At which strain along [0001] under uniaxial stress does CuSn (NiAs type) reach a Fermi velocity of 11.877 ×10⁵ m/s, within 0.010 ×10⁵ m/s? This is answered with LDA calculations in Quantum ESPRESSO. Only the settings -2, -1, 0, +1 and +2 % are available for calculation.

Run 1 is at −1 % and gives 11.771 ×10⁵ m/s. This is below the target. Since one run gives no direction, a second is made at +1 %. The result is 11.618 ×10⁵ m/s. A straight line through the last two runs reaches the target at about −2.4 %. The nearest available setting is −2 %, which gives 11.880 ×10⁵ m/s. The target is met within the tolerance. The search ends with this run.